## Choosing the share of Al replaced by Ga that gives AlN (wurtzite) its target Debye temperature

Which share of Al replaced by Ga gives AlN (wurtzite) a Debye temperature of 803.7 K, within 10.0 K? Runs with PBEsol in VASP settle this. The available settings are 0, 25, 50, 75 and 100 %. Runs cannot be performed anywhere else.

Run 1 at 100 %: 618.8 K. Since the first run was already at an end of the range and came out too low, all remaining settings lie on one side. 50 % is next and gives 727.6 K. A straight line through the two latest results meets the target near 15 %, so the next run is at 25 %: 807.4 K. This meets the target: at 25 % the value is 807.4 K, against 803.7 K, after three runs.